### Adjusting the band gap of Si2GeN4 (Pm) by varying the biaxial strain in the (100) plane

The question here is which biaxial strain in the (100) plane gives Si2GeN4 (Pm) a band gap of 5.087 eV, to within 0.006 eV. Calculations with HSE06@PBE, run in GPAW, are used to answer it. Before these calculations, the crystal structures had been relaxed with PBE. Within this protocol, a run can be made at each of -2.4, -1.6, -0.8 and 0 %, and at no setting outside this list.

The first run, at 0 %, gives 4.859 eV. The starting setting was the most extreme one available, and the value it produced was too low. It follows that the answer must lie among the settings on one side only. The next step therefore takes -1.6 %, with the result 5.067 eV. The value moved toward the target but did not reach it. Going further, to -2.4 %, gives 5.098 eV. The target of 5.087 eV lies between the results for -2.4 % and -1.6 %, which are neighbouring settings, but neither result is within the tolerance. The closest is -2.4 %, with 5.098 eV. A straight line between the two results reaches the target at about -2.12 %.